This entry determines, by PBE calculations in Quantum ESPRESSO, the biaxial strain in the (0001) plane at which YSc2N3 (P-3m1) attains a volume per atom of 12.382 Å³ within 0.020 Å³. For this question I am restricted to runs at -2.4, -1.6, -0.8 and 0 %.

The run at -2.4 % comes first and gives 12.081 Å³. The value so far is too low. Since stretching a crystal usually gives it more volume, I move to -0.8 %, which gives 12.392 Å³. This meets the target of 12.382 Å³ within the tolerance, so no further run is needed.